Finding a match for a given Young's modulus in crystals that contain germanium

Search among 13 crystals that contain germanium for a Young's modulus of 38.3 GPa, tolerance 9.0 GPa. Method: PET-OMat-S+D3(BJ) in UPET, one candidate per run. From earlier calculations, the mean nearest-neighbour distance of every candidate is known. It is listed below.

| candidate | mean nearest-neighbour distance (Å) |
|---|---|
| SiGeSn4C4 (I-4) | 2.0973 |
| GeO2 (P4_12_12) | 1.7663 |
| SiGe5P8 (Cc) | 2.2957 |
| GeSnO4 (Cmmm) | 1.9411 |
| Ga3TlGe4Te4 (Cm) | 2.5541 |
| GeSn5C4 (I-4) | 2.2410 |
| SrGaGeH (P3m1) | 2.1181 |
| Si5GeN8 (I-4) | 1.7481 |
| GeSeS (Pc) | 2.2911 |
| Cd2GeSnP4 (P1) | 2.3986 |
| GeSnSe2S2 (Pm) | 2.5314 |
| Zr3Si6Ge3N16 (P1) | 1.7742 |
| Si5GeN8 (Pm) | 1.7400 |

The choice follows a trend seen in earlier results. For crystals that contain germanium, those with a larger mean nearest-neighbour distance mostly have a lower Young's modulus.

SiGeSn4C4 is calculated first and gives 188.2 GPa. The result is above target. We move to a larger mean nearest-neighbour distance and pick GeSnSe2S2 (2.5314 Å). Result: 46.7 GPa. The target was 38.3 GPa. This crystal meets it, so the search stops.